Screening crystals that contain bismuth by transverse speed of sound

Among 9 crystals that contain bismuth, I looked for one with a transverse speed of sound of 1.997 km/s, within 0.050 km/s, calculating one at a time with PBEsol in VASP.

Here is the mean nearest-neighbour distance for each candidate, taken from earlier calculations:

```
candidate     structure  mean nearest-neighbour distance (Å)
Bi4TeSeO4          Cmmm                                 2.53
CsBiTe2            R-3m                                 3.30
RhBi          NiAs type                                 2.76
Ca3BiN            Pm-3m                                 2.63
BaMg2Bi2          P-3m1                                 3.07
Si3Bi4            P-43m                                 2.72
Al2BBiO6             C2                                 1.64
TiCoBi     half-Heusler                                 2.58
TbBi          rock salt                                 3.14
```

Earlier results for crystals that contain bismuth show that those with a larger mean nearest-neighbour distance mostly have a lower transverse speed of sound, so I used that to guide the choice. The first candidate was Ca3BiN, and its transverse speed of sound came out as 3.185 km/s. That is too high, so the next candidate needed a larger mean nearest-neighbour distance: CsBiTe2, with 3.30 Å. It gave 1.530 km/s. Drawing a straight line through the last two points suggests a mean nearest-neighbour distance of roughly 3.11 Å. The closest remaining candidate is TbBi, at 3.14 Å, which gave 1.687 km/s. Going by a straight line through the last two results, a mean nearest-neighbour distance of about 2.82 Å should hit the target. That made RhBi, with 2.76 Å, the next choice, and it gave 1.956 km/s. That puts it within the tolerance, so I stopped the search with this crystal.